Looking through crystals of space group Amm2 for a given longitudinal speed of sound

Among 9 crystals of space group Amm2, which one has a longitudinal speed of sound of 6.65 km/s to within 0.09 km/s? We calculate the longitudinal speed of sound with PET-OMat-S in UPET, taking one candidate at a time. We begin from the mean nearest-neighbour distance of the candidates, taken from earlier calculations and given in the table that follows.

| candidate | mean nearest-neighbour distance (Å) |
|---|---|
| Si5GeSn2 | 2.4415 |
| La2Zn6Ge2Sn | 2.7003 |
| Ta2Cr3CN4 | 2.0957 |
| TaNb4C5 | 2.2771 |
| TaMnFe | 2.4690 |
| YIrC2 | 1.8857 |
| Zr2HfAl3Ni3 | 2.5737 |
| NbWMoC3 | 2.2095 |
| Ta5Nb3N8 | 2.2142 |

Among crystals of space group Amm2, a larger mean nearest-neighbour distance mostly goes with a lower longitudinal speed of sound, as earlier results show. This tells us which candidates to try first. Starting with Ta2Cr3CN4, we obtain a longitudinal speed of sound of 7.34 km/s. To bring the value down, the next candidate is Ta5Nb3N8, with a larger mean nearest-neighbour distance, namely 2.2142 Å. Its result is 6.83 km/s. From a straight line through the two latest results, the target should be near a mean nearest-neighbour distance of 2.2560 Å. The nearest candidate left is TaNb4C5, at 2.2771 Å, with a result of 6.62 km/s. This crystal therefore meets the target of 6.65 km/s within the tolerance, and the search ends after three runs.